Finding the strain along [001] under uniaxial stress that gave BaSrTi2O6 (Pmm2) a set band gap

Goal: a band gap of 1.990 eV (within 0.010 eV) for BaSrTi2O6 (Pmm2), to be reached by adjusting the strain along [001] under uniaxial stress. All runs used PBEsol in SIESTA. Before these runs, the structures had been relaxed using r2SCAN. Settings available for the runs: 0, +0.8, +1.6 and +2.4 %. Nothing in between could be run.

First run at +0.8 %: 1.970 eV. Too low. With only one point the direction was not known, so a second run followed at 0 %, giving 1.920 eV.

Stepping the wrong way had made things worse, so +1.6 %, on the opposite side, was tried next and gave 2.026 eV. The search stopped without success. Runs at the neighbouring settings +0.8 % and +1.6 % fell on either side of the target, 1.990 eV, both outside the tolerance. +0.8 % was the closer, with 1.970 eV. By linear interpolation the target corresponded to about +1.09 %.